## Tuning the in-plane stress of GaIn3AsP3 (Pmm2) by biaxial strain in the (001) plane

To determine the biaxial strain in the (001) plane that gives GaIn3AsP3 (Pmm2) an in-plane stress of 1.07 GPa (within 0.20 GPa), I performed calculations with PBEsol in Quantum ESPRESSO. Calculations are available only at the following settings: -2.4, -1.2, +1.2 and +2.4 %.

The run at -2.4 %, with which I began, gives -2.45 GPa. It is known that more stretching needs more tensile stress. With the current value too low, this points me towards -1.2 %, where the result is -1.17 GPa. A straight line through the last two runs reaches the target at about +0.9 %. The nearest available setting is +1.2 %, and there I obtain 1.09 GPa. This meets the target of 1.07 GPa within the tolerance, which concludes the search.

For reference, I collect every run from this section in the following table, in the order in which they were carried out.

<table>
<tr><th>strain (%)</th><th>in-plane stress (GPa)</th></tr>
<tr><td>-2.4</td><td>-2.45</td></tr>
<tr><td>-1.2</td><td>-1.17</td></tr>
<tr><td>1.2</td><td>1.09</td></tr>
</table>